At which biaxial strain in the (001) plane does the minimum direct gap of In2Ge2O7 (C2/m) reach 2.06 eV, within 0.02 eV? We answer this with PBEsol calculations in VASP. Settings available for runs: -1.5, 0, +1.5 and +3 %. Intermediate values are not covered.

The first run, at +3 %, gives 1.70 eV.
0 % is tried next and gives 1.99 eV. It was the only direction left, because the first run used an extreme setting and its value was too low.
Not far enough yet. Going further, to -1.5 %, gives 2.11 eV.
The closest result is 2.11 eV for -1.5 %, which is still outside the tolerance. Its neighbour setting gives a result on the other side of 2.06 eV, so the target lies between -1.5 % and 0 %. A straight line through both results crosses the target at about -0.9 %.

For reference, the runs described above are listed here in order of execution.

| strain (%) | minimum direct gap (eV) |
|---|---|
| 3 | 1.70 |
| 0 | 1.99 |
| -1.5 | 2.11 |